# Zn5Se2S3 (C2): setting electron affinity by thickness of a film with (100) faces

Zn5Se2S3 (C2): the thickness of a film with (100) faces that gives an electron affinity of 4.35 eV within 0.02 eV is sought. Each run uses PBEsol in the unnamed code. We can compute at 4.3, 8.6, 13 and 17.3 Å, and at no setting in between.

The first calculation, at 4.3 Å, returns 4.03 eV.

Starting at an end of the range gave a value that was too low. That leaves settings on one side only. The next run uses 13 Å and gives 4.35 eV. Close enough to the target of 4.35 eV. Search finished.